**Finding a suitable band gap among crystals that contain silicon**

The question was which of 11 crystals that contain silicon would reach a band gap of 3.78 eV, to within 0.20 eV. To answer it, the band gap was calculated for one candidate after another with HSEsol, using VASP. Before these calculations, all structures had been relaxed with r2SCAN. Before the search began, the mean atomic mass of each candidate was known. It is given below.

| candidate | mean atomic mass (u) |
|---|---|
| Ca3SiO (Imma) | 32.9 |
| SiGeO4 (P2_1/c) | 27.5 |
| Mg2SiGeN4 (Pc) | 25.7 |
| Mg3Cd5Si4 (P-43m) | 62.3 |
| SiGeO4 (P2_1) | 27.5 |
| Ca3SiO (Pm-3m) | 32.9 |
| SiGe3 (P-6m2) | 61.5 |
| Si7Ge (C2/m) | 33.7 |
| Si2Sb3AsO14 (P3) | 36.0 |
| ZnIn2SiO6 (P-6m2) | 41.9 |
| ZrTa3Si3Ge (Pm) | 98.9 |

Among crystals that contain silicon, a higher mean atomic mass had mostly come with a smaller band gap in earlier results, so this trend was followed when picking candidates. First, ZnIn2SiO6 was calculated, giving a band gap of 0.53 eV. The value was too low. The next candidate therefore had a lower mean atomic mass: Mg2SiGeN4, with 25.7 u, which gave 4.87 eV. To bring the value down, a candidate with a higher mean atomic mass was needed. The choice was Si2Sb3AsO14, at 36.0 u, and its result was 3.68 eV. Since this was close enough to 3.78 eV, this crystal was the one looked for and the search ended after three runs.